At which pressure does the volume per atom of HfTi4N5 (Immm) reach 10.005 Å³, within 0.010 Å³? This question is answered by calculations with PBE in VASP. Each run must use one of the following settings: 0, 2, 4 and 8 GPa.

Starting at 0 GPa, the value comes out as 10.074 Å³.

It is known that pressure lowers the volume per atom. With the present value too high, the search therefore continues with 4 GPa, and the result is 9.929 Å³.

A straight line through the last two runs reaches the target at about 1.9 GPa. The nearest available setting is 2 GPa, which gives 10.000 Å³.

The result falls within the tolerance, and the search stops after three runs.